Identifying a crystal with the target volume per atom among crystals of space group R-3m

Which of 13 crystals of space group R-3m has a volume per atom of 32.0 Å³ within 0.9 Å³? The volume per atom is calculated with PBE in VASP, one candidate at a time.

The table gives the known mean atomic mass of each candidate.

<table>
<tr><th>candidate</th><th>mean atomic mass (u)</th></tr>
<tr><td>Zr2Nb2MoC5</td><td>52</td></tr>
<tr><td>K4Ni7Si2</td><td>48</td></tr>
<tr><td>MgSiN2</td><td>20</td></tr>
<tr><td>Al2FeB6</td><td>19</td></tr>
<tr><td>Si4BiSb3O14</td><td>41</td></tr>
<tr><td>Mg4Cu3O7</td><td>29</td></tr>
<tr><td>Ba2TeO</td><td>105</td></tr>
<tr><td>Ta6Mn16Si7</td><td>75</td></tr>
<tr><td>WMo</td><td>140</td></tr>
<tr><td>Nb5V2Ni6</td><td>71</td></tr>
<tr><td>Sm</td><td>150</td></tr>
<tr><td>MgPbSe2</td><td>97</td></tr>
<tr><td>V6GaSn4</td><td>77</td></tr>
</table>

Earlier results for crystals of space group R-3m show that those with a higher mean atomic mass mostly have a larger volume per atom, which guides the choice.

For the first candidate, Al2FeB6, the volume per atom is 8.2 Å³.

Since the result is too low, we turn to a higher mean atomic mass and take Sm (150 u). It gives 38.4 Å³.

This is too high, so a crystal with a lower mean atomic mass follows: Ba2TeO (105 u), which gives 31.7 Å³.

The search therefore ends here, with this crystal as the one sought.